**Finding the biaxial strain in the (001) plane that gives MgZn2CdTe4 (Cm) a chosen density**

I want to find the biaxial strain in the (001) plane at which MgZn2CdTe4 (Cm) has a density of 5.172 g/cm³, within 0.008 g/cm³. For this I use PET-OMAD-S in UPET 0.3.1. I can only run the calculation at -1.5, -0.75, 0, +0.75 and +1.5 %, so I will restrict the search to these settings.

I begin at 0 %, which gives 5.247 g/cm³.

Since the value is too high and stretching a crystal usually lowers its density, I shift to +1.5 %. The result there is 5.175 g/cm³.

That meets the target 5.172 g/cm³ within the tolerance, and I stop.